The task is to find, among 10 crystals that contain lithium, one whose minimum direct gap is 2.1 eV within 0.2 eV. Candidates are calculated one by one with mBJ, using VASP 6.6.1. The structures used here are those obtained from a preceding relaxation with PBEsol. The following table gives the mean atomic mass, known already, for all candidates.

| candidate | mean atomic mass (u) |
|---|---|
| Li2TaNbO6 (Amm2) | 38.4 |
| LiCu7O4 (C2/m) | 43.0 |
| Li2S (Pnma) | 15.3 |
| Li2TiO3 (C2/c) | 18.3 |
| Rb2LiRhF6 (P-3m1) | 39.5 |
| Li2PbO3 (C2/c) | 44.8 |
| KLiO2 (P6_3/mmc) | 19.5 |
| LiBO2 (I-42d) | 12.4 |
| Li2Ag2I2O (I4/mmm) | 71.3 |
| LiAu7O4 (C2/m) | 120.8 |

For crystals that contain lithium, earlier results link a higher mean atomic mass to a smaller minimum direct gap in most cases. The choice of the next candidate follows this rule. A first calculation, for Li2S, yields a minimum direct gap of 5.4 eV. Being too high, the value points to a higher mean atomic mass. Accordingly, Li2PbO3 (44.8 u) is calculated next, giving 2.2 eV. The crystal sought is therefore this one, found within the tolerance of the target after two runs.